Sought: one of 13 crystals of three elements with a formation energy of −0.57 eV/atom, within 0.06 eV/atom. Candidates are calculated one at a time with PBE in the unnamed plane-wave code. Earlier calculations provide the mean nearest-neighbour distance listed below for each candidate.

| candidate | mean nearest-neighbour distance (Å) |
|---|---|
| TaAl2Ni (I4/mmm) | 2.6867 |
| HfNbO4 (I4_1/a) | 2.0050 |
| CoSbO3 (P4mm) | 1.9473 |
| AlPd3Pb2 (R-3m) | 2.7563 |
| BaCaSi4 (P-3m1) | 2.6712 |
| Cd2TeSe (P-4m2) | 2.7447 |
| Ti6CN5 (Cmmm) | 2.1198 |
| CdHgS2 (P3m1) | 2.5763 |
| Zr2Nb4C3 (C2/m) | 2.2111 |
| Ti3VSi4 (Pmmm) | 2.5751 |
| LiY6Sc (P-6m2) | 3.4378 |
| MnInNi2 (Heusler) | 2.6240 |
| AlBN2 (P3m1) | 1.6648 |

For crystals of three elements, earlier results link a larger mean nearest-neighbour distance to a higher formation energy in most cases. The choice follows this rule.

For AlPd3Pb2, the first candidate, the formation energy is −0.34 eV/atom.

This is too high, so the next candidate has a smaller mean nearest-neighbour distance: MnInNi2, with 2.6240 Å. It gives −0.09 eV/atom.

Contrary to the rule of thumb, the result for MnInNi2 moved away from the target, which shows that mean nearest-neighbour distance is not all that counts. Since the result exceeds the target, the next candidate has a smaller mean nearest-neighbour distance. This is Zr2Nb4C3 (2.2111 Å), which gives −0.55 eV/atom.

That is close enough to the target, and this crystal is the one looked for.